### Crystals of space group P6_3/mmc: screening by volume per atom

The question here is which of the 10 crystals of space group P6_3/mmc comes to a volume per atom of 19.10 Å³, to within 0.60 Å³. Calculations are done one candidate at a time, with PET-OMAD-S+D3(BJ) in UPET. Each candidate's mean atomic mass, known in advance, is as follows.

| candidate | mean atomic mass (u) |
|---|---|
| Mg3ReH7 | 24.20 |
| MoSe2 | 84.63 |
| K2CO3 | 23.03 |
| InCuO2 | 52.59 |
| Li2CO3 | 12.31 |
| Na2CO3 | 17.66 |
| BaO | 76.66 |
| SrIn2P2 | 75.84 |
| NaNbSe2 | 68.46 |
| LiO | 11.47 |

For crystals of space group P6_3/mmc, earlier results link a higher mean atomic mass to a larger volume per atom in most cases, so candidates were chosen with this in mind.

The first candidate is SrIn2P2, with a volume per atom of 24.74 Å³.

The value is above the target, so InCuO2 is chosen for its lower mean atomic mass of 52.59 u. Its result is 13.38 Å³.

Taking the last two results as points on a straight line places the target at a mean atomic mass near 64.30 u. With 68.46 u, NaNbSe2 is the nearest remaining candidate. It gives 18.97 Å³.

As this is close enough to the target of 19.10 Å³, no further crystals were examined.